Dependence of the mean nearest-neighbour distance of CuO (P4_2/mmc) on share of Cu replaced by Ni

Calculations with the unnamed plane-wave code at the r2SCAN level are used to find the share of Cu replaced by Ni at which CuO (P4_2/mmc) has a mean nearest-neighbour distance of 1.867 Å ± 0.002 Å. Calculations are available only at 0, 25, 50, 75 and 100 %.

A first calculation at 50 % gives 1.885 Å. Above target, direction unknown. Next run at 0 %: 1.933 Å. A linear estimate based on the last two runs gives 69 %. The closest available setting is 75 %. It yields 1.872 Å. The previous step was too small. Going further, to 100 %, gives 1.866 Å. This is within the tolerance, and the search ends. Interpolating between the calculated points gives about 95.8 % for exactly 1.867 Å.